From a set of 13 crystals of four elements, a crystal with a shear modulus of 76.47 GPa (tolerance 4.00 GPa) is sought. The calculations are carried out with PET-OMat-S in UPET, for one candidate at a time. The mean nearest-neighbour distance of each candidate is known from earlier calculations and is listed below.

```
candidate,structure,mean nearest-neighbour distance (Å)
NaLiNb2O6,R3,1.99
Mn2GaCoN,P4/mmm,2.04
Pt3IrSi2Ge2,Pm,2.46
Na12Zn2SeS7,P3m1,2.63
Zr2Co2SbP,R3m,2.47
CoRuSiGe,P2_1,2.35
Ti2VCN2,I4/mmm,2.09
SrRu2SnO6,Fm-3m,2.15
ZnFeRuGe,I4/mmm,2.52
Sr2VAlO6,P4/mmm,2.05
GaAgHg2Se4,I-42m,2.55
Al8CoNi5Cu2,Cmmm,2.50
V2Pd2Si3Ge,Pm,2.45
```

The search is guided by earlier results for crystals of four elements: in these, a larger mean nearest-neighbour distance is mostly accompanied by a lower shear modulus. SrRu2SnO6 is taken as the starting candidate, and its shear modulus is found to be 53.66 GPa. Too low. The search turns to Mn2GaCoN, whose mean nearest-neighbour distance of 2.04 Å is smaller, and finds 77.38 GPa. This lies within the tolerance around the target of 76.47 GPa, so this crystal is the one sought. The search required two runs.